Exercise: screening crystals that contain nickel by density

The task is to find, among 10 crystals that contain nickel, one whose density is 9.01 g/cm³ to within 0.20 g/cm³. Each candidate is calculated in turn with PET-OMat-S in UPET. To guide the search, we use the mean atomic mass of each candidate, which is already available:

| candidate | structure | mean atomic mass (u) |
|---|---|---|
| LiScNi2O4 | P4/mmm | 29.2 |
| Fe4CoNi | Pm | 56.8 |
| TiNi2IrSi8 | Cmmm | 48.5 |
| Al6NiCu2Ru3 | Cmmm | 54.2 |
| Fe3NiPt2 | C2/m | 102.7 |
| Ti3Ni3SiGe2 | P-62m | 54.8 |
| CoNiAs2 | Pnnm | 66.9 |
| Cd3Ni4Ge3 | P2/m | 79.0 |
| NiS | P4_2/mmc | 45.4 |
| Ti2Ni3PdSi2 | Pmm2 | 54.3 |

For crystals that contain nickel, earlier results suggest that the density tends to be higher when the mean atomic mass is higher. We let this guide the search.

1. We start with Fe3NiPt2. The calculation gives 12.94 g/cm³.
2. The result is above the target. The next candidate should have a lower mean atomic mass, so we take CoNiAs2 (66.9 u) and obtain 7.91 g/cm³.
3. Drawing a straight line through the last two points, we expect the target near a mean atomic mass of 74.7 u. The closest remaining candidate is Cd3Ni4Ge3, at 79.0 u, which yields 8.16 g/cm³.

Let us take stock. The rule behind the search, applied to the results we have, says the wanted crystal should have a mean atomic mass from 79.0 u to 102.7 u. Checking the untried candidates shows that none has a value there. The search therefore finishes without a match, and the closest result is still Cd3Ni4Ge3's, at 8.16 g/cm³.